## Finding a specified maximum zone-centre phonon frequency without LO shift among crystals that contain sulfur

Which of 8 crystals that contain sulfur has a maximum zone-centre phonon frequency without LO shift of 332.9 cm⁻¹, within 3.0 cm⁻¹? We answer this by calculating one candidate at a time with SevenNet-0 in SevenNet 0.13.0. Previous calculations provide the volume per atom of all candidates, and we summarise them in the table that follows.

| candidate | volume per atom (Å³) |
|---|---|
| LaFeS3 (cubic perovskite) | 18.42 |
| AlGa3S6 (Cm) | 19.59 |
| Cd4Te2SeS (Pm) | 32.09 |
| GaTlTeS (Fmmm) | 28.25 |
| Mg2Zn2SeS3 (P3m1) | 22.54 |
| Ba2ZnS3 (P-6) | 37.68 |
| ScAlGaInS6 (R3) | 20.02 |
| MgAg2GeSe2S2 (Fmm2) | 24.85 |

Earlier results for crystals that contain sulfur show that those with a larger volume per atom mostly have a lower maximum zone-centre phonon frequency without LO shift. This guides the choice of the next candidate. The first calculation, for AlGa3S6, gives 358.7 cm⁻¹. That is too high, so a crystal with a larger volume per atom is next: Mg2Zn2SeS3, with a volume per atom of 22.54 Å³. It gives 338.5 cm⁻¹. Linear estimate from the last two points: a volume per atom of about 23.36 Å³. The closest remaining candidate is MgAg2GeSe2S2, at 24.85 Å³, and it yields 316.9 cm⁻¹. Here the search is closed with a negative result. The wanted crystal, aimed at 332.9 cm⁻¹, should have a volume per atom from 22.54 Å³ to 24.85 Å³, judging by the guiding rule and the data at hand. No untried candidate has a volume per atom there. Of all three runs, the one closest to the goal gave 338.5 cm⁻¹ for Mg2Zn2SeS3.